Searching crystals that contain tin for a target effective hole mass

Among 14 crystals that contain tin, we look for one with an effective hole mass of 0.695 mₑ within 0.050 mₑ. r2SCAN calculations in the unnamed plane-wave code handle one candidate after the other.

The table below shows the minimum direct gap of each candidate, as found in earlier calculations.

```
candidate          structure  minimum direct gap (eV)
Sn2Pb2N3F3              Pmmm                      0.4
TiSiGeSnO8              Imm2                      2.4
Si2Ge3Sn                  Cm                      0.4
MgSnSe3                  R-3                      0.8
Zn2SnTe2Se                Cm                      1.0
Si5GeSn2                Cmm2                      0.4
LiGaSnS4                 I-4                      2.8
CsSnBr3     cubic perovskite                      0.7
CsSnP                 P4/nmm                      1.2
Mg2GeSnS6                 R3                      1.7
ThNiSn          half-Heusler                      0.5
PtSnS4                  Imma                      1.4
SnSiO4                  Cmmm                      3.0
Lu2SnTe                I-42d                      0.6
```

Among crystals that contain tin, a larger minimum direct gap mostly goes with a larger effective hole mass, according to earlier results. The search uses this to pick candidates. The first candidate is Mg2GeSnS6, with an effective hole mass of 0.770 mₑ. That is too high, so the next candidate has a smaller minimum direct gap: PtSnS4, at 1.4 eV. It gives 0.688 mₑ. This is the crystal the search looks for, so the search stops.